For Pt (hcp), runs with PBEsol in VASP search for the strain along [0001] under uniaxial stress that brings the density of states near the Fermi level to 1.76 states/eV per atom, within 0.01 states/eV per atom. Sampling is restricted to -1.5, -0.75, 0, +0.75 and +1.5 %, with nothing in between.

Starting at 0 % yields 1.72 states/eV per atom. Since the value is too low and a single run cannot tell the direction, −1.5 % is tried next, giving 1.82 states/eV per atom. Following a straight line through the last two runs leads to about −0.60 %. At −0.75 %, nearest to that, the result is 1.76 states/eV per atom. The target of 1.76 states/eV per atom is met within the tolerance, and the search is complete after three runs.